The minimum direct gap of SrF2 (fluorite) as a function of the pressure

The question here is at which pressure the minimum direct gap of SrF2 (fluorite) comes to 8.617 eV, to within 0.050 eV. Calculations with SCAN in GPAW 26.7.0 are used to find it. For this question, results are available only for 0, 5, 10, 15 and 20 GPa.

A first run at 0 GPa gives a value of 7.609 eV. Since the first run sat at an extreme setting and gave too low a value, only one direction is left to search. The next run used 10 GPa. It gave 8.202 eV.

A linear estimate from the last two runs points to about 17.0 GPa. The nearest setting we can use is 15 GPa, and it gives 8.425 eV. A straight line through the last two runs reaches the target at about 19.3 GPa. The nearest setting available is 20 GPa, which gives 8.621 eV. So 20 GPa is the answer, with a value of 8.621 eV. We needed four runs to reach it.